In this exercise, the share of Se replaced by Te is varied until the density of ZrHf2Se5S (Cm) lies within 0.03 g/cm³ of 6.58 g/cm³. The density is calculated with rev-vdW-DF2 in VASP. The settings that can be run are 0, 20, 60, 80 and 100 %, and nothing in between.

A first calculation at 100 % yields 7.13 g/cm³. Since the starting setting was an extreme one and its result came out too high, the search can only move in one direction. Trying 80 % gives 6.98 g/cm³. Drawing a straight line through the last two results gives an estimate of about 27 %. We run at 20 %, the nearest available setting, and get 6.67 g/cm³. Next, a linear estimate from the last two runs gives about 3 %, so the run is made at 0 %. It gives 6.58 g/cm³. Since this is within the tolerance, no further runs are needed. In total the search took four runs.